The density of Li2ZrO3 (C2/c) as a function of biaxial strain in the (001) plane

The aim is the biaxial strain in the (001) plane that brings the density of Li2ZrO3 (C2/c) to 4.017 g/cm³ within 0.007 g/cm³. The calculations use PBE in Quantum ESPRESSO 7.5. Calculations are available only at -1, -0.5, 0, +0.5 and +1 %.

The calculation at 0 %, the starting point, gives 4.084 g/cm³. The value so far is too high. Since stretching a crystal usually lowers its density, the next run used +0.5 %, which gave 4.052 g/cm³. From the last two runs, a linear estimate puts the target at about +1.05 %. The closest available setting is +1 %, which gives 4.020 g/cm³. This value falls within the tolerance, and no further runs are needed.